Screening crystals that contain tungsten for a target shear modulus

We search 12 crystals that contain tungsten for one with a shear modulus of 132.1 GPa to within 6.0 GPa, computing each candidate in turn with PET-OMAD-S in UPET. Previous calculations provide the following values of formation energy for the candidates:

```
candidate  structure  formation energy (eV/atom)
Ti2NbW3N6       P3m1                       -0.98
WMo3N4          C2/m                       -0.57
WMoGe2          P2_1                       -0.09
NbW2CN2         P3m1                       -0.57
NbWSi2Ge2         Cm                       -0.34
ZrTiTa2W2       Pmna                        0.17
NbW2          I4/mmm                       -0.04
WMo2C3         P-6m2                       -0.23
Ta5W4Mo       P4/mmm                       -0.09
TaNb2WB4         R3m                       -0.51
NbWSi4        P4/mmm                       -0.51
WGeC2           P3m1                        0.63
```

Among crystals that contain tungsten, previous calculations indicate that those with a higher formation energy tend to have a lower shear modulus. The search uses this trend.

The search begins with Ti2NbW3N6. Its calculated shear modulus is 196.4 GPa.

Since the value lies above the target, we choose TaNb2WB4, a crystal with a higher formation energy (-0.51 eV/atom). It returns 152.3 GPa.

The last two results, joined by a straight line, point to a formation energy of roughly -0.29 eV/atom. NbWSi2Ge2, with -0.34 eV/atom, is nearest among those left and returns 129.0 GPa.

This crystal meets the target of 132.1 GPa within the tolerance, so the search stops here.